## Finding the strain along [001] under uniaxial stress that gives FeNi (P4/mmm) a target mean nearest-neighbour distance

This search asks which strain along [001] under uniaxial stress gives FeNi (P4/mmm) a mean nearest-neighbour distance of 2.501 Å, within 0.001 Å. The calculations are done with r2SCAN in VASP. Runs can be done at 0, +1, +2 and +3 %, but not at any setting in between or beyond.

We start at 0 % and get 2.506 Å. The first run used the setting at one end of the range, and its value came out too high. That leaves only settings on one side, so the next run uses +1 %. It gives 2.501 Å. This result is close enough, so no further runs are needed.